# Films with (100) faces: a search by ionisation energy

Goal: an ionisation energy of 6.25 eV, within 0.10 eV. Candidates: 12 films with (100) faces. Method: LDA in SIESTA 5.4.2, one candidate per run. The geometries used here were relaxed with another method, PBE. We already have the band gap of each candidate from earlier calculations. They are listed below.

```
candidate,crystal structure,film,band gap (eV)
Li3PS4(100),I-42m,8.4 Å,1.806
ZnHg2Te2Se(100),I-4m2,9.0 Å,0.846
SnSiO4(100),P-42_1m,9.1 Å,1.618
HfO2(100),P4_2/nmc,10.8 Å,3.745
Ge3Sn(100),Pmn2_1,"4.2 Å, H-capped",2.513
AlIn2SbAs2(100),Imm2,4.4 Å,1.318
SiGe5(100),I-4m2,"6.1 Å, H-capped",1.245
MgGeN2(100),Pna2_1,13.9 Å,1.283
TiWO5(100),Pmn2_1,5.7 Å,1.700
GaIn2N3(100),Cmc2_1,5.2 Å,0.179
Ge4Se5S3(100),C2,10.2 Å,1.197
CdSiO3(100),C2/m,6.7 Å,2.195
```

Among films with (100) faces, earlier results link band gap and ionisation energy. A larger band gap mostly means a higher ionisation energy. We pick candidates on that basis. We begin with Li3PS4(100) and get 5.60 eV. Too low. Next is Ge3Sn(100), whose band gap is larger (2.513 eV). The result is 5.47 eV. The result for Ge3Sn(100) moved away from the target. This goes against the rule of thumb. So the band gap is not all that counts. The search goes on. As the result falls short of the target, HfO2(100), with a larger band gap of 3.745 eV, is calculated next and gives 6.20 eV. This crystal matches the target. The search ends.